## Finding the strain along [100] under uniaxial stress that sets the volume per atom of Na2CuP (Cmcm)

For Na2CuP (Cmcm), the strain along [100] under uniaxial stress is adjusted until the volume per atom comes to 19.40 Å³, within 0.04 Å³. The volume per atom is calculated with PET-MAD-S 1.6 in UPET. Runs are available only at -1.2, 0, +1.2 and +2.4 %.

Starting at 0 %, the calculation gives 19.30 Å³. The last result was too low. The next setting was chosen on the side indicated by a known effect. That effect is that stretching a crystal usually gives it more volume. With +1.2 %, the value is 19.51 Å³. The result for 0 % lies on one side of 19.40 Å³, and the result for +1.2 % lies on the other. No setting lies between 0 % and +1.2 %. Neither result is close enough. The nearer result belongs to 0 % and is 19.30 Å³. A linear estimate for the target setting is about +0.6 %.